**Choosing from crystals that contain aluminium on the basis of transverse speed of sound**

Among 14 crystals that contain aluminium, one is sought whose transverse speed of sound lies within 0.10 km/s of 2.39 km/s. The transverse speed of sound is obtained candidate by candidate from MACE-MPA-0 calculations in MACE. The known mean atomic masses of the candidates are as follows.

| candidate | mean atomic mass (u) |
|---|---|
| Al2In6SbAs7 (Amm2) | 86.82 |
| TiAl3Co3Mo (R-3m) | 50.20 |
| Al2In2SbAs2P (Pmm2) | 73.27 |
| AlIn2BSb4 (P-4m2) | 94.31 |
| AlCu2Mo (P4/mmm) | 62.51 |
| Al3GaPN3 (P3m1) | 27.96 |
| AlIn3SbAsP2 (Cm) | 78.76 |
| AlGa2As3 (Cm) | 65.20 |
| CsAlSO (Imma) | 51.99 |
| TiAl2Rh (P4/mmm) | 51.19 |
| AlGa3In2AsP5 (Cm) | 57.97 |
| Mg2Mn3AlSe8 (R-3m) | 62.30 |
| MgAl4CuO8 (F-43m) | 23.13 |
| Al2CoPt (Heusler) | 76.99 |

Within crystals that contain aluminium, earlier work shows that a lower transverse speed of sound is mostly found together with a higher mean atomic mass, and candidates are chosen accordingly. The first candidate is AlCu2Mo, with a transverse speed of sound of 2.69 km/s. With the result above the target, Al2In2SbAs2P follows, having a mean atomic mass of 73.27 u, which is higher. Its result is 2.46 km/s. The result falls within the tolerance of the target, so this is the crystal being sought.